### Screening films with (001) faces that contain tellurium for a target surface energy

Which of 11 films with (001) faces that contain tellurium has a surface energy within 0.040 J/m² of 0.182 J/m²? Candidates are calculated one by one with PBEsol in Quantum ESPRESSO. The table lists the mean nearest-neighbour distance of each candidate, taken from earlier calculations.

| candidate | crystal structure | film | mean nearest-neighbour distance (Å) |
|---|---|---|---|
| RuTe2(001) | Pa-3 | 12.8 Å | 2.59 |
| Cs2Te(001) | Pnma | 11.4 Å | 3.65 |
| LaSbTe(001) | P4/nmm | 9.4 Å | 3.18 |
| PdPtTe4(001) | P2_1/c | 9.8 Å | 2.68 |
| SnTe(001) | rock salt | 12.6 Å | 2.96 |
| RbAuTe(001) | Pmma | 7.2 Å | 2.95 |
| PbTe(001) | rock salt | 9.7 Å | 3.14 |
| ReTe2(001) | Pa-3 | 13.1 Å | 2.64 |
| LaTe(001) | rock salt | 6.4 Å | 3.19 |
| Rh3Te4(001) | C2/m | 11.8 Å | 2.60 |
| NiPt2Te3(001) | C2/m | 7.6 Å | 2.49 |

The candidates are films with (001) faces that contain tellurium. For such films with (001) faces that contain tellurium, earlier results link a larger mean nearest-neighbour distance with a lower surface energy in most cases. The choice relies on this link. The first calculation, for NiPt2Te3(001), yields a surface energy of 0.654 J/m². Since the value is above the target, a crystal with a larger mean nearest-neighbour distance is chosen next. This is SnTe(001) (2.96 Å), which gives 0.232 J/m². The result is too high, so the next candidate has a larger mean nearest-neighbour distance: PbTe(001), at 3.14 Å. It gives 0.271 J/m². Against the trend, PbTe(001) moves the result away from the target. The search continues, with mean nearest-neighbour distance treated as a guide rather than a rule. Since the value is above the target, a crystal with a larger mean nearest-neighbour distance is chosen next. This is LaTe(001) (3.19 Å), which gives 0.429 J/m². The rule of thumb fails for LaTe(001), whose result lies further from the target. The mean nearest-neighbour distance is thus not decisive on its own, and further candidates are calculated. To bring the value down, Cs2Te(001) is calculated next, with a larger mean nearest-neighbour distance of 3.65 Å. It yields 0.172 J/m². This crystal is the one that was looked for, and the search ends here.